This study identifies, by calculation, the strain along [100] under uniaxial stress required for the minimum direct gap of Si3Ge3N8 (Pm) to equal 3.06 eV within 0.01 eV. All runs use PBE as implemented in VASP. The search is restricted to the discrete settings -1.5, 0, +1.5 and +3 %.

An initial run at 0 % yields 3.14 eV. The value so far is above the target. To establish the direction of change, a second run is made at +1.5 %, returning 3.06 eV. The result agrees with 3.06 eV to within the tolerance, so the search ends here, after two runs in total.